Finding the right Debye temperature among crystals with the hcp structure

Among 11 crystals with the hcp structure, one was sought with a Debye temperature of 141.6 K, within 10.0 K. The r2SCAN calculations, run in VASP 6.6.1, took one candidate at a time. Below are the candidates together with their volume per atom, as found in earlier calculations.

```
candidate	volume per atom (Å³)
Au	17.6
Al	15.9
Cu	11.5
Pb	30.9
Ni	10.5
Ru	13.5
Pd	15.0
Sc	25.0
Zr	23.5
Os	14.0
Re	14.7
```

Earlier results for crystals with the hcp structure showed that those with a larger volume per atom mostly had a lower Debye temperature, and this guided the choice.

1. The calculation for Pd, the first candidate, gave 217.5 K.
2. The value was too high, pointing to a larger volume per atom. The next candidate, Au with 17.6 Å³, gave 146.0 K.

The match was close enough to 141.6 K, and the search among the crystals ended with this one.